The question here is at which pressure the minimum optical phonon frequency of TiO2 (Pnma) reaches 70 cm⁻¹, within 6 cm⁻¹. I answered it with HSE06 calculations in the unnamed code. Only a fixed set of settings could be run, namely 0, 5, 10 and 20 GPa.

A first run at 0 GPa resulted in 48 cm⁻¹.

At the extreme setting used first, the result came out too low. This left settings on one side only, and the following run, at 5 GPa, gave 73 cm⁻¹.

Since this value lies within the tolerance, no further runs were needed, and the search took two runs in total.